The aim was to find the biaxial strain in the (001) plane for which the density of GaInAsP (P-4m2) equals 4.765 g/cm³ to within 0.006 g/cm³. To this end, LAK calculations were run with VASP. The accessible settings are restricted to -0.75, 0, +0.75 and +1.5 %, and no runs are possible at any other value.

The first run, at +1.5 %, gave 4.685 g/cm³. A value that is too low has been obtained up to this point. Since stretching a crystal usually lowers its density, the setting +0.75 % is selected next, and the result is 4.729 g/cm³. A linear estimate from the two most recent runs gives about +0.14 %. Since 0 % is the nearest available setting, it was used. The result was 4.767 g/cm³. This lies within the tolerance, and the search is ended.